### On the biaxial strain in the (0001) plane at which ZrHf2SeS5 (P3m1) attains a set band gap

Target: a band gap of 1.455 eV for ZrHf2SeS5 (P3m1), within 0.020 eV, reached by adjusting the biaxial strain in the (0001) plane. Each run is an HSE06@PBE calculation in GPAW 26.7.0. Prior to these calculations, all structures had been relaxed with r2SCAN+D3(BJ). Runs can be performed at the following settings only: -1.5, -0.75, 0, +0.75 and +1.5 %.

At 0 %, the first result is 1.409 eV.
This is too low. With one run, the direction is not yet known, so a second run is made at -1.5 %, giving 1.151 eV.
The last change moved away from the target, so the other side is tried: at +1.5 %, 1.648 eV is obtained.
The target lies between the results at 0 % and +1.5 %. Next, +0.75 % is run, between the two, giving 1.531 eV.
A target of 1.455 eV falls between the results of the adjacent settings 0 % and +0.75 %. Both miss the tolerance. The best available is 0 %, at 1.409 eV. The target is reached at about +0.28 % on a straight line between the two results.

The runs are collected in the following table, in the order in which they were carried out.

```
strain (%)  band gap (eV)
0                   1.409
-1.5                1.151
1.5                 1.648
0.75                1.531
```